Which of 13 crystals of space group Amm2 has a transverse speed of sound of 2.704 km/s, within 0.080 km/s? Candidates are calculated one at a time with PET-OMAD-S in UPET. Previous calculations give the mean nearest-neighbour distance of all candidates. They are shown in the following table.

```
candidate   mean nearest-neighbour distance (Å)
ZnAl4Ag2Pd                               2.6327
NbW2CN2                                  2.1732
ScZrGa2Ge2                               2.7769
MoPN3                                    1.7097
HfTi3Si8                                 2.4970
TaW2CN2                                  2.1781
Ca2GaPb                                  3.0177
Ca2CdSb                                  3.0878
Zr2GaSb                                  2.7348
Cu3AgPt2                                 2.6137
HfV3Si8                                  2.4560
GeSnSbCl                                 2.9000
VW2CN2                                   2.1338
```

Earlier results for crystals of space group Amm2 show that those with a larger mean nearest-neighbour distance mostly have a lower transverse speed of sound. This guides the choice among the candidates. The search starts with GeSnSbCl, which gives 1.851 km/s. This result is too low, so the next candidate should have a smaller mean nearest-neighbour distance. It is HfTi3Si8, with a mean nearest-neighbour distance of 2.4970 Å, and gives 4.280 km/s. A linear estimate gives a mean nearest-neighbour distance of about 2.7585 Å. Among the remaining candidates, ScZrGa2Ge2 comes closest at 2.7769 Å. It gives 2.664 km/s. This crystal is the one that was sought. Its value matches the target of 2.704 km/s within the tolerance.